### Tuning Y6ScGaN8 (P2/m) to a set strain normal to the plane through the biaxial strain in the (001) plane

Question: at which biaxial strain in the (001) plane does the strain normal to the plane of Y6ScGaN8 (P2/m) reach 0.7 %, within 0.2 %? Calculations with r2SCAN in VASP 6.6.1 answer it. Runs are available only at -3, -1.5, +1.5 and +3 %.

First run: +3 %, giving −1.5 %. The value is too low, and a crystal that is stretched in a plane usually gets thinner across it. So −1.5 % comes next. It gives 0.7 %. This meets the target of 0.7 %. No further runs.